Candidates from a set of 13 crystals of space group Cm are calculated one at a time with PBE in CP2K, until one shows a volume per atom of 33.75 Å³ within 0.70 Å³. The following table gives the mean atomic mass of each candidate, available before the search.

| candidate | mean atomic mass (u) |
|---|---|
| GeSnSb4Se8 | 93.58 |
| GeSnSb2Te5 | 119.21 |
| Ta3NbAs4P4 | 88.28 |
| Al2Ga2AsP3 | 45.16 |
| AlGaSe3 | 66.72 |
| Si3Pb5C2 | 114.43 |
| Zr2Hf4CS5 | 89.06 |
| In6SbAs4P | 95.11 |
| Co4SiGe3 | 60.21 |
| Al4Ni3 | 40.57 |
| TaSi4Ge5 | 65.64 |
| AlGa3InSb4As | 91.29 |
| ZnSn5O6 | 62.91 |

We rely on earlier results for crystals of space group Cm, in which a higher mean atomic mass mostly accompanies a larger volume per atom, to select among the candidates.

The first candidate, Al2Ga2AsP3, gives 21.63 Å³.

To bring the value up, we select Zr2Hf4CS5, whose mean atomic mass of 89.06 u is higher, and obtain 16.88 Å³.

The result for Zr2Hf4CS5 moves away from the target, against the rule of thumb, so mean atomic mass alone does not determine the outcome. We continue the search. To bring the value up, we select Si3Pb5C2, whose mean atomic mass of 114.43 u is higher, and obtain 24.41 Å³.

Since the result is too low, the next candidate has a higher mean atomic mass. For GeSnSb2Te5 (119.21 u), we obtain 34.09 Å³.

The result identifies this crystal as the one sought.